# On the share of Cu replaced by Ag required for a chosen lattice parameter c in Cu3Rh (Cmmm)

The task is to determine the share of Cu replaced by Ag that brings the lattice parameter c of Cu3Rh (Cmmm) to 2.5906 Å ± 0.0090 Å, by calculations with PBEsol in Quantum ESPRESSO. Only the settings 0, 33.3, 66.7 and 100 % can be computed.

The first run, at 100 %, gives 2.7617 Å. A value too high at the extreme setting leaves settings on one side only. Of these, 66.7 % comes next. Its result is 2.7117 Å. The target has not yet been reached in this direction, so 0 %, further along, is tried next and gives 2.5914 Å. This meets the tolerance. The search is complete.